Tuning the mean nearest-neighbour distance of AlCo (R-3m) by thickness of a film with (10-10) faces

The question here is at which thickness of a film with (10-10) faces the mean nearest-neighbour distance of AlCo (R-3m) comes within 0.003 Å of 2.354 Å. I answered it with PBEsol calculations in VASP. I can only run the calculation at the following settings: 3.9, 4.6, 5.4 and 6.2 Å.

The first run, at 3.9 Å, gives 2.339 Å.

At the extreme setting used first, the result was too low. I therefore turned to the remaining side and ran 5.4 Å, which gives 2.369 Å.

With the target between the values at 3.9 Å and 5.4 Å, I chose 4.6 Å for the next run. It gives 2.353 Å.

That result lies close enough to the target of 2.354 Å, and the search stops after three runs.